The task: find the share of Mg replaced by Ca at which Mg4OF6 (P4_2/nmc) has an effective electron mass of 0.463 mₑ, give or take 0.005 mₑ. Calculations with PBEsol, run in VASP 6.6.1, will answer it. Before you choose, check which settings are available. The calculations exist only for 0, 12.5, 50, 75 and 100 %.

The first calculation, at 100 %, gives 0.567 mₑ. With the first run at the end of the range and its value too high, the settings on one side are all that is left. The run with 50 % gives 0.505 mₑ. A straight line through the last two runs reaches the target at about 16 %. The nearest available setting is 12.5 %, which gives 0.481 mₑ. Since the last step helped but did not go far enough, we continue to 0 %, which yields 0.466 mₑ. Since this lies within the tolerance, no further runs are needed.